We want to know at which strain along [001] under uniaxial stress the density of Ni3Cu3Sn2 (Pm) comes to 9.18 g/cm³, give or take 0.01 g/cm³. The calculations were done with PBE in VASP. Keep in mind that we can run it at -3, -2, -1 and 0 %, and at no other setting.

The first run was at 0 %, with a result of 9.15 g/cm³. The value so far is too low. Since stretching a crystal usually lowers its density, the next setting belongs on the side that corrects this, so I tried −2 %, which gives 9.21 g/cm³.

The linear estimate from the two latest runs is about −1.0 %. At −1 %, the nearest setting available, the result was 9.18 g/cm³. This result is close enough to 9.18 g/cm³, so no further runs are needed. The search took three runs in total.